Target density for Ta3CrMo2N6 (P3m1): a scan over biaxial strain in the (0001) plane

This search looks for the biaxial strain in the (0001) plane that brings the density of Ta3CrMo2N6 (P3m1) to 11.64 g/cm³. A deviation of up to 0.01 g/cm³ is accepted. All runs use MACE-MPA-0 in MACE 0.3.16. Calculations could be carried out at -0.5, 0, +0.5 and +1 % and at no other settings.

Run one is at 0 %, with a result of 11.75 g/cm³. The result so far is too high. It is known that stretching a crystal usually lowers its density. The next run therefore uses +0.5 %. It gives 11.67 g/cm³.

The direction was right, but the step was too small. A run at +1 % goes further and yields 11.60 g/cm³. No setting meets the target of 11.64 g/cm³. The neighbouring settings +0.5 % and +1 % give results on either side of it, but neither lies within the tolerance. The closer of the two is +0.5 %, with 11.67 g/cm³. A straight line between the two results reaches the target at about +0.71 %.